At what biaxial strain in the (001) plane does Sc2Ga3InN6 (Pm) reach a mean nearest-neighbour distance of 2.1392 Å, within 0.0020 Å? I addressed this with a series of PET-OMAD-S calculations in UPET 0.3.1. Calculations can be carried out only at the following settings: -1, 0, +1 and +2 %.

I started the search at 0 %, which gave 2.1363 Å.

It is known that stretching a crystal usually moves its atoms apart. As my value so far was too low, I moved to +1 %, where the calculation gave 2.1440 Å.

Neither 0 % nor +1 % brought the result within the tolerance, although these adjacent settings bracket the target of 2.1392 Å. The best of the two is 0 %, at 2.1363 Å. By linear interpolation, the target would be met at approximately +0.4 %.